The aim here is to find the pressure that gives Al2CoRu (P4/mmm) a mean nearest-neighbour distance of 2.5093 Å within 0.0020 Å. All calculations were done with r2SCAN in VASP. Only 0, 3, 6 and 9 GPa can be used as settings.

At 9 GPa, the first calculation yields 2.4734 Å. The value so far is too low. Since pressure usually brings the atoms closer together, I moved to 6 GPa, which gave 2.4845 Å. A straight line through the last two runs reaches the target at about -0.7 GPa. The nearest available setting is 0 GPa, which gives 2.5090 Å. The value is within the tolerance, so the search was complete after three runs.